The target is a mean nearest-neighbour distance of 2.1622 Å for KZr2BiO6 (Pmm2), with an accepted deviation of 0.0010 Å. The required strain along [010] under uniaxial stress is found from a series of PBE calculations in CP2K. Runs are restricted to the settings 0, +1.2, +2.4 and +3.6 %.

The first run is made at 0 % and gives 2.1588 Å. Because stretching a crystal usually moves its atoms apart and the current value is too low, +1.2 % is chosen for the next run. It yields 2.1644 Å. The search is closed without a setting that meets the tolerance. For 0 % and +1.2 %, neighbouring settings, the results enclose the target of 2.1622 Å, but both miss it by more than allowed. +1.2 % gives the closer result, 2.1644 Å. From a linear fit through the two results, about +0.7 % is estimated for the target.